Films that contain fluorine: selection by ionisation energy

This section searches 8 films that contain fluorine for a crystal with an ionisation energy of 2.829 eV, allowing a deviation of 0.100 eV. Calculations with HSE06 in VASP are carried out for one candidate after another. All structures had first been relaxed using PBE, and these calculations start from the relaxed geometries.

From earlier calculations, the band gap is known for every candidate. The values are shown below.

```
candidate        crystal structure                    film  band gap (eV)
LuYSe2F2(11-20)               R-3m                   4.0 Å          3.708
Pb2ClOF(110)                  Cmme                   8.0 Å          3.543
LuF3(11-20)                  P-3m1                   5.8 Å          8.410
Rb2KF3(001)                      –  8 Å, Rb at the surface          6.073
SrF2(111)                        –  10 Å, F at the surface          8.104
AgHF2(10-10)                  R-3m                   8.9 Å          2.725
Sr2NF(11-20)                     –   8 Å, F at the surface          1.172
KNa2F3(001)                      –  8 Å, Na at the surface          6.614
```

In earlier results for films that contain fluorine, those with a larger band gap mostly had a higher ionisation energy. The search relies on this trend when choosing candidates.

The first candidate is LuYSe2F2(11-20), whose ionisation energy comes out as 6.965 eV. Because the last result is too high, the search moves to a crystal with a smaller band gap, namely Sr2NF(11-20) (1.172 eV). The result is 2.781 eV. Since this result is within the tolerance of the target value, the search among the candidates is complete.